Out of 13 crystals that contain silver, I wanted one whose maximum zone-centre phonon frequency without LO shift came to 151.17 cm⁻¹ within 8.00 cm⁻¹. I ran PET-OMat-S calculations in UPET, one candidate after another. The table below lists the mean nearest-neighbour distance of each candidate, taken from earlier calculations.

```
candidate	mean nearest-neighbour distance (Å)
CuAgPdSn (F-43m)	2.791
Ag5AuCl6 (R3)	2.554
AgAuPdSn (P3m1)	2.760
SrAgOF (P4/nmm)	2.490
Al2CuAg (P4/mmm)	2.758
MgAgP (P-62m)	2.639
SrAg2S2 (I4_1/amd)	2.511
HfAg2PbO4 (P-6m2)	2.182
Al3CuAg3Pt (P4mm)	2.684
Ni3Ag (Fm-3m)	2.533
CoNi4AgSn2 (R3m)	2.548
BaAg2SnS4 (C2/m)	2.699
Al2NiAg (Heusler)	2.637
```

For crystals that contain silver, a larger mean nearest-neighbour distance had mostly gone with a lower maximum zone-centre phonon frequency without LO shift in earlier results. I chose candidates with that in mind. The first candidate was Al3CuAg3Pt, and its maximum zone-centre phonon frequency without LO shift came out as 268.81 cm⁻¹. Too high, so I moved to a larger mean nearest-neighbour distance and tried CuAgPdSn, whose mean nearest-neighbour distance is 2.791 Å. The result was 153.13 cm⁻¹. Since that was close enough to 151.17 cm⁻¹, this crystal was the one sought.